### Determination of the biaxial strain in the (100) plane at which Ga2In3As5 (C2) attains a specified band gap

For Ga2In3As5 (C2), the biaxial strain in the (100) plane is to be found at which the band gap equals 0.48 eV within 0.02 eV. Runs are made with r2SCANh in VASP 6.6.1. The calculations were performed on structures previously relaxed at the r2SCAN level. The available settings are restricted to -1.2, 0, +1.2 and +2.4 %.

At 0 %, a value of 0.82 eV is obtained. The value is above the target, and the direction of change is not yet known, so -1.2 % is tried next. It gives 0.87 eV. The last step went in the wrong direction, so +1.2 %, on the other side, is tried next. It gives 0.66 eV. From a straight line through the two latest points, the target is expected at about +3.3 %. A run at +2.4 %, the nearest possible setting, gives 0.48 eV. The tolerance is met, and no further runs are needed. In all, four runs were made.